This search uses MS2 in VASP 6.6.1 to calculate the band gap of 13 crystals that contain sodium, one at a time, until one comes to 6.01 eV within 0.30 eV. Structure relaxation was done separately, with PBEsol, ahead of the calculations reported here.

The table below gives the known mean atomic mass of each candidate.

| candidate | structure | mean atomic mass (u) |
|---|---|---|
| Na2Cd2TeC | Pmm2 | 68 |
| Na2YTe2F | Cmmm | 68 |
| K2NaCoF6 | F-43m | 27 |
| NaCl | rock salt | 29 |
| NaLiTaNbO6 | R3 | 40 |
| NaLiFe2As2 | P4mm | 49 |
| Na6Se2ClO8F | Fm-3m | 27 |
| NaF | rock salt | 21 |
| NaSbTe2 | R-3m | 100 |
| NaBr | rock salt | 51 |
| Na6S2ClO8F | Fm-3m | 21 |
| Na4MgAu | I422 | 52 |
| K2Na3F5 | R-3m | 24 |

Earlier results for crystals that contain sodium show that those with a higher mean atomic mass mostly have a smaller band gap, which helps guide the choice.

1. The first candidate is NaLiTaNbO6, with a band gap of 3.37 eV.
2. Since the value falls short, we turn to NaF, with a lower mean atomic mass of 21 u. The result is 6.58 eV.
3. The last two results, taken on a straight line, suggest a mean atomic mass of roughly 24 u. Nearest to that among the rest is K2Na3F5 (24 u), giving 6.54 eV.
4. That is too high, so a crystal with a higher mean atomic mass is next: NaCl, whose mean atomic mass is 29 u. It gives 5.87 eV.

This crystal meets the target, so the search is done.